We sought the biaxial strain in the (0001) plane at which the band gap of Ga4TeSe3 (P3m1) reaches 0.72 eV, within 0.02 eV, using r2SCAN+rVV10 calculations in VASP. All structures were first relaxed with PBE+D3(BJ), a method other than the one used here. The calculations are limited to -0.5, 0, +0.5 and +1 %.

The initial run at 0 % resulted in 0.84 eV.

The result exceeded the target. A second run at +0.5 % was needed to see which way to move, and it gave 0.72 eV. This meets the tolerance. In total, the search required two runs.